We searched among 13 crystals of two elements for one with a density of 2.78 g/cm³, within 0.40 g/cm³, calculating the density with PBE in VASP 6.6.1 for one candidate at a time.

As a guide to the search, the table below lists the mean atomic mass of each candidate, which is already known.

| candidate | mean atomic mass (u) |
|---|---|
| Ba4Te3 (Pm-3m) | 133.16 |
| B3As (Cm) | 26.84 |
| BeSe3 (P6_3/mmc) | 61.48 |
| Be7Te (P-62m) | 23.84 |
| KBe7 (Pmmm) | 12.77 |
| Cs2Au (P4/nmm) | 154.26 |
| CeAs (rock salt) | 107.52 |
| Ir2P (antifluorite) | 138.47 |
| SiSe4 (Im-3m) | 68.79 |
| Hf2C (rutile) | 123.00 |
| Be2N (P4/mmm) | 10.68 |
| Si4O (I4/mmm) | 25.67 |
| CrGa4 (Im-3m) | 66.18 |

Since earlier results for crystals of two elements show that a higher density is mostly found where the mean atomic mass is higher, the search was directed accordingly.

For the first candidate, Be2N, we obtain a density of 1.65 g/cm³.

As the value lies below the target, the search continued with Si4O, which has a higher mean atomic mass of 25.67 u and gives 2.86 g/cm³.

Its value matches the target of 2.78 g/cm³ within the tolerance, so this is the crystal that was sought.